For H3C4S2NO (P-1), the pressure is varied until the minimum direct gap comes to 1.292 eV within 0.030 eV. Runs use the unnamed code with HSEsol. Before these calculations, each structure was relaxed with HSE06+D3. Calculations can be run at 0, 1.5, 3 and 6 GPa and at no other settings.

Run 1 at 0 GPa: 1.994 eV. Result of the first run, at the edge of the range: too high. The search therefore moves to the only side left and runs 3 GPa, obtaining 1.582 eV. The last two runs give a linear estimate of about 5.1 GPa, so the next run is at 6 GPa, the nearest available setting. It gives 1.302 eV. With this result inside the tolerance, the search for 1.292 eV is complete.